## Searching crystals of four elements for a target formation energy

The aim is to find, among 15 crystals of four elements, a crystal whose formation energy is -2.5378 eV/atom within 0.1000 eV/atom. Each candidate is calculated in turn with LDA in VASP. Earlier calculations give the volume per atom of each candidate, as listed below.

| candidate | structure | volume per atom (Å³) |
|---|---|---|
| ZnHg3Pt3Sn | Pmm2 | 17.65 |
| Ti2GeSnC2 | P3m1 | 15.99 |
| Ga2SbAsN2 | P3m1 | 16.69 |
| Mg3Cd4HgSe8 | Pm | 26.71 |
| NbInPb2O6 | Amm2 | 13.87 |
| Cs2Ge2Br3Cl3 | Cm | 29.56 |
| ZnCd3Te3Se | R3m | 30.04 |
| Ti2Ni2SiGe | Pmn2_1 | 12.83 |
| Li2NbSbO6 | R-3 | 10.23 |
| ZrTiMn2O6 | R3 | 10.79 |
| LiLaP2O7 | I-4m2 | 10.21 |
| La2ZnAlAg4 | R-3m | 20.72 |
| Ti6AlSiC4 | P-6m2 | 11.84 |
| Si7Ge7SnC | R3m | 20.03 |
| Mg3ZnC4N8 | R-3m | 10.36 |

For crystals of four elements, earlier results show that the formation energy is mostly higher when the volume per atom is larger, so the next candidate is chosen with that in mind.

1. The first calculation, for Si7Ge7SnC, gives 0.1470 eV/atom.
2. That lies above the target. Choosing a smaller volume per atom leads to LiLaP2O7, at 10.21 Å³, which gives -2.5722 eV/atom.

This crystal is the one that was looked for, so the search ends here.